Thickness of a film with (001) faces required for a given density of states near the Fermi level in TiSi2 (Cmcm)

Task: find the thickness of a film with (001) faces at which TiSi2 (Cmcm) has a density of states near the Fermi level of 0.343 states/eV per atom (tolerance 0.020 states/eV per atom). Calculations are run with LDA in VASP. Relaxation of the structures had been done with PBEsol in advance. The available settings are limited to 3.6, 5.3, 7.1 and 8.9 Å.

Starting at 5.3 Å, a value of 0.466 states/eV per atom is found. Too high, but one run does not show which way to go. At 3.6 Å, 0.696 states/eV per atom is obtained. Moving the other way, to 7.1 Å, a value of 0.459 states/eV per atom is obtained. Since the last step fell short, the setting is moved on to 8.9 Å, which gives 0.353 states/eV per atom. This meets the target of 0.343 states/eV per atom within the tolerance. No further runs were made.

The runs described above are tabulated below in order of execution.

| thickness (Å) | DOS within 0.2 eV of the Fermi level (states/eV per atom) |
|---|---|
| 5.3 | 0.466 |
| 3.6 | 0.696 |
| 7.1 | 0.459 |
| 8.9 | 0.353 |